For SiC (P3m1), the strain along [1-100] under uniaxial stress is sought that brings the transverse strain to 0.17 %, within 0.03 %, using Tersoff calculations in LAMMPS. No setting other than -2, -1, +1 and +2 % can be run.

Starting at +1 %, the value is -0.17 %. The value so far is too low. Since a crystal that is stretched in one direction usually shrinks across it, the next run uses -2 %, which gives 0.36 %. Drawing a straight line through the last two points puts the target near -0.9 %. At -1 %, the nearest available setting, the value is 0.18 %. The value falls within the tolerance, and no further runs are needed.

The complete list of runs, in the sequence they were carried out, is given here.

| strain (%) | transverse strain (%) |
|---|---|
| 1 | -0.17 |
| -2 | 0.36 |
| -1 | 0.18 |